## Finding a crystal with a chosen formation energy among crystals of three elements

Among 13 crystals of three elements, we want one whose formation energy comes to -0.853 eV/atom, within 0.100 eV/atom. The calculations use PBE in Quantum ESPRESSO 7.5, one candidate at a time.

The table below lists the mean nearest-neighbour distance for each candidate, taken from earlier calculations.

| candidate | mean nearest-neighbour distance (Å) |
|---|---|
| Zr2Al3Ga3 (P-4m2) | 2.90 |
| HfNiSn (half-Heusler) | 2.65 |
| Hf2TaC3 (I4/mmm) | 2.26 |
| La3AlB (Pm-3m) | 2.87 |
| Ti3MoSi4 (Pm) | 2.48 |
| Ti2GeO6 (C222) | 1.78 |
| AlCoMo (P31m) | 2.44 |
| In8As3P5 (Pm) | 2.59 |
| Zr3WN4 (P-6m2) | 2.22 |
| TaNb2N3 (P-6m2) | 2.23 |
| HfTiO4 (P-42_1m) | 1.99 |
| Y2Te2Se (P-6m2) | 2.95 |
| Na4Tl3Cu (P-4m2) | 3.15 |

Earlier results tell us something useful about crystals of three elements: when the mean nearest-neighbour distance is larger, the formation energy is mostly higher as well. This guides which candidate we pick.

The first candidate is Zr2Al3Ga3, which gives -0.451 eV/atom. Too high. So we look for a smaller mean nearest-neighbour distance and choose HfNiSn, at 2.65 Å. Its result is -0.620 eV/atom. A straight line through the last two results puts the target at a mean nearest-neighbour distance of about 2.31 Å. Of the crystals left, Hf2TaC3 comes nearest, with 2.26 Å, and it gives -0.901 eV/atom. This crystal matches the target of -0.853 eV/atom, so we are done after three runs.